Question: which biaxial strain in the (001) plane gives TiSi2O6 (C2) a band gap of 6.017 eV, within 0.007 eV? It is answered by runs with HSE06 in VASP. The crystal structures were relaxed beforehand with another method, PBE. The setting must be one of -3, -2, -1 and 0 %, as no other runs are possible.

The first run, at -2 %, gives 6.032 eV. Since the value is too high and a single run gives no direction, a second run follows at -1 %, with 5.995 eV. As the target of 6.017 eV sits between the results of the neighbouring settings -2 % and -1 % and neither is within the tolerance, no setting fits. -2 % is the closer of the two, at 6.032 eV. Drawing a straight line between the two results, the target would be met at about -1.6 %.